Screening of crystals that contain gold for a prescribed mean nearest-neighbour distance

Which of 8 crystals that contain gold has a mean nearest-neighbour distance of 1.972 Å, within 0.010 Å? Candidates are calculated one after another with PBEsol in SIESTA. The candidates are listed with their known mean atomic mass.

```
candidate          mean atomic mass (u)
AgAu3Sn4 (R3)                     146.7
Li2GaAu (F-43m)                    70.1
AlAuO2 (P6_3/mmc)                  64.0
ScAuPb2 (Heusler)                 164.1
Au2PbSbP (Amm2)                   150.8
Ni2CuAuSn4 (P2/m)                 106.6
Li4Au2SiSn (R3m)                   71.1
InAuPdSn (P3m1)                   134.2
```

Earlier results for crystals that contain gold show that those with a higher mean atomic mass mostly have a larger mean nearest-neighbour distance. This is used to guide the choice of candidates.

A mean nearest-neighbour distance of 2.668 Å is obtained for Li2GaAu, the first candidate. The result is too high. AlAuO2, whose mean atomic mass is lower at 64.0 u, follows and gives 1.974 Å. This matches 1.972 Å within the tolerance, so the search is concluded with this crystal.